At which pressure does AlB5N6 (Amm2) have an effective electron mass of 0.439 mₑ, to within 0.008 mₑ? We address this with LDA calculations in CP2K 2026.2. All calculations start from structures that rev-vdW-DF2 had already relaxed. Calculations could be carried out at 0, 1.5, 3, 4.5 and 6 GPa and at no other settings.

Run one is at 4.5 GPa, with a result of 0.467 mₑ.

The result is above the target. With only one point, the direction is unknown. A run at 3 GPa gives 0.499 mₑ.

A linear estimate from the last two points puts the target near 5.8 GPa. We run at 6 GPa, the closest setting available. The result is 0.442 mₑ.

This value meets the target of 0.439 mₑ within the tolerance. The search is complete.

For reference, every run from this screening is given below. The rows follow the order of execution.

```
pressure (GPa)  electron mass (mₑ)
4.5                          0.467
3                            0.499
6                            0.442
```